# Which biaxial strain in the (001) plane gives PdPtSi2 (Pmn2_1) the wanted mean nearest-neighbour distance

The task is to find the biaxial strain in the (001) plane at which PdPtSi2 (Pmn2_1) has a mean nearest-neighbour distance of 2.4317 Å, to within 0.0008 Å. The calculations use PBE in CP2K. Only the settings -3, -2, -1 and 0 % are available for runs.

At 0 %, the first calculation yields 2.4488 Å. It is known that stretching a crystal usually moves its atoms apart. The value so far is too high, so the next run uses −2 %, with a result of 2.4380 Å. Fitting a straight line to the last two results puts the target near −3.2 %. The run at −3 %, the nearest setting, gives 2.4321 Å. This falls within the tolerance. The search is complete after three runs.